The target for Ni3Ge (Cu3Au type) is a mean nearest-neighbour distance of 2.516 Å, within 0.001 Å. The setting to find is the strain along [111] under uniaxial stress, and PBE calculations in VASP are used for it. The choice is limited to 0, +0.8, +1.6 and +2.4 %. Settings in between can't be run.

The first run, at 0 %, gives 2.531 Å. Too high on the first run, at the edge of the range. Only one direction is left to search. With +0.8 %, the result is 2.526 Å.

A straight line through the last two runs reaches the target at about +2.40 %. The nearest available setting is +2.4 %, which gives 2.516 Å. This meets the target, and we stop.